Which of the crystals with the zinc-blende structure has the wanted elastic constant C12

The target is an elastic constant C12 of 27 GPa, with a tolerance of 2 GPa. The candidates are 11 crystals with the zinc-blende structure. The elastic constant C12 comes from MACE-MPA-0 calculations in MACE 0.3.16, one crystal at a time.

Earlier calculations give the mean nearest-neighbour distance of each candidate. They are listed below.

| candidate | mean nearest-neighbour distance (Å) |
|---|---|
| GaGe | 2.51 |
| MgTe | 2.81 |
| CuI | 2.63 |
| MoC | 2.02 |
| InBi | 2.94 |
| CuCl | 2.35 |
| HgTe | 2.89 |
| HgS | 2.60 |
| ZnTe | 2.69 |
| HgSe | 2.72 |
| HgO | 2.30 |

The choice is guided by earlier results for crystals with the zinc-blende structure. In these, a larger mean nearest-neighbour distance mostly comes with a lower elastic constant C12.

1. First candidate: CuI, with an elastic constant C12 of 33 GPa.
2. Above the target. The search turns to ZnTe, whose mean nearest-neighbour distance is 2.69 Å, a larger value. Its result is 38 GPa.
3. ZnTe did not behave as the rule of thumb expects. Its result went further from the target. So the mean nearest-neighbour distance alone does not decide. As the result exceeds the target, the next candidate has a larger mean nearest-neighbour distance. This is MgTe, at 2.81 Å, which gives 31 GPa.
4. A straight line through the last two results puts the target at a mean nearest-neighbour distance of about 2.88 Å. Of the candidates left, HgTe comes nearest, with 2.89 Å. It gives 32 GPa.
5. The run for HgTe went the wrong way. The mean nearest-neighbour distance evidently does not settle the outcome by itself. Since the value is too high, we pick a candidate with a larger mean nearest-neighbour distance. That is InBi, at 2.94 Å, which yields 28 GPa.

This crystal is the one sought. The search ends.